Adjusting shear strain between [0001] and [1-100] to reach a target minimum direct gap in Te (P3_121)

For Te (P3_121), the shear strain between [0001] and [1-100] is sought at which the minimum direct gap equals 0.67 eV to within 0.01 eV. The minimum direct gap is calculated with HSE03 using VASP 6.6.1. It should be recorded that runs were possible at 0, +1.5, +3 and +4.5 % and at no other settings.

The series began at 0 %, with a result of 0.79 eV.
Because the first run was made at the extreme setting and its result was too high, the search can proceed in one direction only. The run at +1.5 % followed and gave 0.76 eV.
The direction was correct but the step too small. Continuing to +3 % gave 0.72 eV.
According to a linear estimate based on the last two runs, the target lies at about +4.9 %. The nearest possible setting is +4.5 %, and it gave 0.66 eV.
This result falls within the accepted tolerance around the target of 0.67 eV. No further setting was tested.